This entry follows a search among 14 crystals of four elements for a density of 10.1 g/cm³, to within 0.2 g/cm³. Each candidate was calculated in turn with PBEsol in VASP 6.6.1. The candidates are listed below together with their mean atomic mass, which was already available.

| candidate | structure | mean atomic mass (u) |
|---|---|---|
| Si6GeSn3C2 | P3 | 51.77 |
| Co5Pd3SiGe3 | P3m1 | 71.66 |
| Sc4AlInN6 | Pm | 33.81 |
| MgSn2PbTe4 | Cmmm | 122.42 |
| ScZr2AgO6 | I-42m | 43.13 |
| ZrHfCN | P2/m | 73.93 |
| BaGaBO4 | Pnma | 40.27 |
| HfTi2VS8 | P2/m | 48.47 |
| InB3As2P2 | Cm | 44.88 |
| Sr2TiSnO6 | I4/m | 43.78 |
| Ga3AsPN | Cm | 54.85 |
| BaTiIr6Si4 | P6/mmm | 120.90 |
| SrTi2PbO6 | Pmm2 | 48.65 |
| Sr2ZrTiO6 | P4/mmm | 41.03 |

Within crystals of four elements, the mean atomic mass and the density have mostly risen together in earlier results: a higher mean atomic mass, a higher density. That helps decide where to look.

The search begins with HfTi2VS8, which gives 4.4 g/cm³. Since the value is too low, the next candidate should have a higher mean atomic mass. That is BaTiIr6Si4, at 120.90 u, and it yields 12.3 g/cm³. The result lies above the target. We therefore moved to a lower mean atomic mass and tried ZrHfCN (73.93 u), which gives 10.2 g/cm³. With 10.2 g/cm³, ZrHfCN lies within tolerance, so the search ends after three runs.